Task: find the biaxial strain in the (0001) plane at which the strain normal to the plane of WSe2 (P6_3/mmc) reaches 0.933 %, within 0.100 %. Calculations use LDA in VASP 6.6.1. Runs are possible at -2, -1, +1 and +2 % only.

Start at +1 %. Result: −0.482 %. The value so far is too low. Since a crystal that is stretched in a plane usually gets thinner across it, the next setting is −1 %. It gives 0.478 %. A straight line through the last two runs reaches the target at about −1.9 %. The nearest available setting is −2 %. It gives 0.997 %. The result is close enough to 0.933 %. The search ends here, after three runs.